# Locating the biaxial strain in the (0001) plane at which LaY3O6 (R3) attains a given minimum direct gap

For LaY3O6 (R3), the biaxial strain in the (0001) plane is sought at which the minimum direct gap equals 4.73 eV to within 0.03 eV. The calculations employ PBE and were run in CP2K. Before the present calculations, PBEsol had been used to relax the crystal structures. Only the settings -1.2, 0, +1.2 and +2.4 % are open to calculation in the present work.

The initial run was made at 0 % and produced 4.59 eV.

As the value is too low and the direction of the dependence is not yet known, a second run followed at +2.4 %, with the result 4.11 eV.

On a straight-line estimate through the last two results, the target lies at about -0.7 %. The next run was therefore made at -1.2 %, the nearest possible setting, and gave 4.73 eV.

The tolerance is met, and the search is accordingly closed.